The task: find the strain along [0001] under uniaxial stress that gives CuAuSn2 (P3m1) a uniaxial stress of 1.45 GPa, within 0.20 GPa. We use PET-OMat-S in UPET. The available runs use -2, -1, +1 and +2 %, and nothing lies in between.

We start at -2 % and obtain -2.15 GPa. At this point the value is too low. The next run uses +1 %, because more stretching needs more tensile stress, and it gives 0.87 GPa. A straight line through the last two runs reaches the target at about +1.6 %. The nearest available setting is +2 %, and it gives 1.56 GPa. This meets the target of 1.45 GPa within the tolerance, after three runs in total.

The table below lists every run described above, in the order in which we make them.

| strain (%) | uniaxial stress (GPa) |
|---|---|
| -2 | -2.15 |
| 1 | 0.87 |
| 2 | 1.56 |